To find a crystal with a formation energy of -1.3556 eV/atom, within 0.0500 eV/atom, among 12 crystals of space group Cm, we calculate the formation energy of the candidates one by one, with rVV10 in the unnamed plane-wave code. From earlier calculations we already know the volume per atom of every candidate. They are collected here.

\begin{tabular}{lr}
\hline
candidate & volume per atom (Å³) \\
\hline
Ge4NClF4 & 20.184 \\
Si2Pb2Te3Se3 & 29.282 \\
Sb4TeSe5 & 29.251 \\
W2Te3Se & 25.376 \\
HfVPd3S10 & 19.590 \\
InB2SbN2 & 20.852 \\
Sb6Te4Se4S & 30.561 \\
AsPN2F4 & 14.403 \\
Ge2SnPbSe3S & 26.457 \\
Sn4Se7S & 26.635 \\
Zr2Hf3SeS9 & 23.214 \\
Al2B4SbN5 & 14.493 \\
\hline
\end{tabular}

Among crystals of space group Cm, a larger volume per atom has mostly gone with a higher formation energy in earlier results. We use this to decide which candidate to try.

The first candidate is Si2Pb2Te3Se3, and its formation energy comes out as -0.1236 eV/atom.

That is too high, so we turn to a crystal with a smaller volume per atom: Al2B4SbN5, whose volume per atom is 14.493 Å³. It gives -0.7009 eV/atom.

Too high. The next candidate, AsPN2F4, has a smaller volume per atom of 14.403 Å³ and gives -1.3310 eV/atom.

This crystal satisfies the requirement, and we can stop after three runs.